**A survey of crystals that contain zinc for a chosen mean nearest-neighbour distance**

We seek, among 11 crystals that contain zinc, a crystal whose mean nearest-neighbour distance equals 1.9453 Å to within 0.0300 Å, calculating the mean nearest-neighbour distance of each candidate in turn with CP2K 2026.2 using LDA.

For all candidates the mean atomic mass is available in advance, as the following table shows.

| candidate | structure | mean atomic mass (u) |
|---|---|---|
| ZnPbSe2 | Cm | 107.6 |
| ZnSiN2 | P-6m2 | 30.4 |
| Zn6SeS5 | P3m1 | 52.6 |
| ZnSnTe2 | R-3m | 109.8 |
| MgZn | CsCl type | 44.8 |
| MgZnSeS | P3m1 | 50.2 |
| Zn4Se3S | Pm-3m | 66.3 |
| Zn3CdSe8 | R-3 | 78.4 |
| Mg2ZnCd3Se2S4 | P3m1 | 61.5 |
| ZnSnSb2 | I-42d | 106.9 |
| RbZn4As3 | P4/mmm | 71.5 |

Among crystals that contain zinc, earlier results indicate that a higher mean atomic mass mostly goes together with a larger mean nearest-neighbour distance, which served as a guide in selecting the next candidate. The first candidate is ZnSnTe2, whose mean nearest-neighbour distance comes out as 2.9137 Å. The value lies above the target, which points to a candidate whose mean atomic mass is lower. For ZnSiN2, with 30.4 u, the result is 1.7965 Å. A straight line through the last two points indicates a mean atomic mass of about 41.0 u, and MgZn, whose mean atomic mass of 44.8 u is the nearest among the rest, returns 2.8085 Å. Taken together, the results obtained so far and the rule that guided the search place the desired crystal at a mean atomic mass between 30.4 u and 44.8 u, yet none of the untried candidates falls within that window. The closest value came from ZnSiN2, at 1.7965 Å.